In this exercise we look among 12 crystals of space group R3m that contain tin for one with a bulk modulus of 62.68 GPa, within 3.00 GPa. The bulk modulus is calculated for one candidate at a time with PET-OMat-S in UPET 0.3.1.

From earlier calculations we know the mean nearest-neighbour distance of each candidate, and these values are collected in the table that follows.

```
candidate,mean nearest-neighbour distance (Å)
Hf2NiPtSn2,2.6661
SiSn2Pb,2.7161
Ge2SnPb,2.7191
Ge2Sn3C9,1.8219
Si7Sn3,2.4620
Sn4Te3S5,2.7028
NiSnAs2,2.4136
Cr2Pt2SnSb,2.6798
Si2Ge3Sn5,2.6102
GeSnSeS,2.7189
CoSnSb2,2.5631
Co2Pt2SnSb,2.6281
```

We can guide the search with a trend seen in earlier results for crystals of space group R3m that contain tin: where the mean nearest-neighbour distance is larger, the bulk modulus is mostly lower.

1. Our first choice is Si2Ge3Sn5. Its bulk modulus is 44.30 GPa.
2. That falls short of the target, so we move to Si7Sn3, which has a smaller mean nearest-neighbour distance of 2.4620 Å. The calculation gives 63.21 GPa.

The search among the crystals is complete, since this one meets the target of 62.68 GPa.